Finding among crystals of three elements a crystal with a target formation energy

The target was a formation energy of -1.3753 eV/atom, with a tolerance of 0.0600 eV/atom, and the candidates were 8 crystals of three elements. Each run used LDA in VASP and covered a single candidate. From earlier calculations, the mean nearest-neighbour distance was available for all candidates, as shown here.

| candidate | structure | mean nearest-neighbour distance (Å) |
|---|---|---|
| VAlO4 | Cmcm | 1.729 |
| Ti2FeS4 | C2/m | 2.278 |
| CoNi3Si2 | Pmc2_1 | 2.269 |
| Sn5Te2S3 | I4/mmm | 2.824 |
| Sc2Ge2S5 | P-3m1 | 2.554 |
| SiSnPb3 | R3m | 2.753 |
| MnFe2Ni3 | P4/mmm | 2.392 |
| ZrCoGe2 | P4/nmm | 2.522 |

Earlier data on crystals of three elements showed a larger mean nearest-neighbour distance mostly paired with a higher formation energy. The next candidate was chosen with this in mind.

For the first candidate, Sc2Ge2S5, the calculation gave -1.2463 eV/atom.

Since the last result was too high, a candidate with a smaller mean nearest-neighbour distance was taken. For ZrCoGe2 (2.522 Å), -0.6582 eV/atom was obtained.

The calculation for ZrCoGe2 moved the result away from the target. The rule of thumb had not held here, so mean nearest-neighbour distance could not be the whole story, and we went on. Since the last result was too high, a candidate with a smaller mean nearest-neighbour distance was taken. For Ti2FeS4 (2.278 Å), -1.4140 eV/atom was obtained.

This crystal fell within the tolerance, so the search was complete after three runs.